Selecting among crystals that contain tungsten by Debye temperature

This section identifies which of 14 crystals that contain tungsten reaches a Debye temperature of 351 K to within 10 K. Each candidate is calculated in turn with PET-OMAD-S in UPET.

The mean atomic mass of each candidate is already known and is listed below.

```
candidate  structure  mean atomic mass (u)
PtWMo2        P4/mmm                 142.7
Mg6WSeO12        R-3                  30.0
ZrWN          P4/nmm                  96.4
ZnWO4           P2/c                  52.2
CaZnW2O8          P2                  50.1
TiVWSi6           P2                  50.1
ZrW3N4         Pm-3m                  87.3
W5MoN6          Imm2                  91.6
NbAl7Rh3W       P312                  64.5
HfWN2             Cm                  97.6
TiTa2W3         P2/m                 160.2
RbKW2O6        Fm-3m                  58.8
WS3           P6/mmm                  70.0
WMo           P4/nmm                 139.9
```

The choice of candidates follows a trend from earlier results for crystals that contain tungsten: a higher mean atomic mass mostly comes with a lower Debye temperature.

The first candidate is ZnWO4, with a calculated Debye temperature of 379 K.

Since the result exceeds the target, the next candidate has a higher mean atomic mass. This is RbKW2O6 (58.8 u), which gives 564 K.

The result for RbKW2O6 does not follow the expected trend and moves away from the target. The mean atomic mass is therefore not the sole influence, and further candidates are calculated. To lower the result, we select WMo, with a higher mean atomic mass of 139.9 u. Its value is 358 K.

This crystal meets the target, and no further candidates are examined.